At which strain along [001] under uniaxial stress does the uniaxial stress of HfPtS4 (P2/m) come to 1.299 GPa? The tolerance is 0.100 GPa. Runs are done with MACE-MPA-0+D3(BJ) in MACE. The choice is limited to -1.6, -0.8, +0.8 and +1.6 %. Runs at other settings are not possible.

Starting point: -1.6 %. Result: -1.408 GPa. The value so far is too low. It is known that more stretching needs more tensile stress. So the next setting is -0.8 %. It gives -0.685 GPa.

A straight line through the last two runs reaches the target at about +1.40 %. The nearest available setting is +1.6 %. It gives 1.260 GPa. The value is within the tolerance. The target was 1.299 GPa. Runs made: three runs.